## Finding a crystal with a chosen bulk modulus among crystals that contain bismuth

The target is a bulk modulus of 22.5 GPa, within 1.0 GPa, among 8 crystals that contain bismuth. Calculations with PET-OMAD-S in UPET were done for one candidate at a time. The following table shows the mean nearest-neighbour distance of each candidate, which was obtained in earlier calculations.

| candidate | structure | mean nearest-neighbour distance (Å) |
|---|---|---|
| KCdBi | P4/nmm | 3.209 |
| K2AuBi | Cmcm | 3.116 |
| La2GaBiBr3 | P4/mmm | 2.974 |
| Tl3BiSe3 | R3m | 2.869 |
| Bi4Se3 | R-3m | 2.954 |
| Ga2InBiP2 | P3m1 | 2.431 |
| NiBiSe | P2_13 | 2.508 |
| Al2In2BiSbAs2 | Pmm2 | 2.594 |

Earlier results for crystals that contain bismuth show that those with a larger mean nearest-neighbour distance mostly have a lower bulk modulus, and this was used to guide the choice of candidates.

I began with Ga2InBiP2, which gives 57.0 GPa. As this is too high, a crystal with a larger mean nearest-neighbour distance was needed, and Tl3BiSe3, at 2.869 Å, gives 22.8 GPa. This is close enough to 22.5 GPa to meet the tolerance, so this crystal is the one that was wanted.